# Which strain along [0001] under uniaxial stress gives TaVSiC (R3m) the Fermi velocity we want?

The task is to find the strain along [0001] under uniaxial stress at which TaVSiC (R3m) has a Fermi velocity of 3.411 ×10⁵ m/s, within 0.010 ×10⁵ m/s. I use PBE in VASP 6.6.1 for the calculations. You can choose among -2, -1, 0, +1 and +2 %, since these are the settings at which runs can be done.

My first run, at 0 %, gives 3.473 ×10⁵ m/s. Since the result is too high and one run shows no direction, I add a run at -2 %. It gives 3.592 ×10⁵ m/s.

I fit a straight line to the last two runs and read off about +1.0 %. The run at +1 %, the nearest available setting, gives 3.409 ×10⁵ m/s. That is close enough to 3.411 ×10⁵ m/s, and the search ends.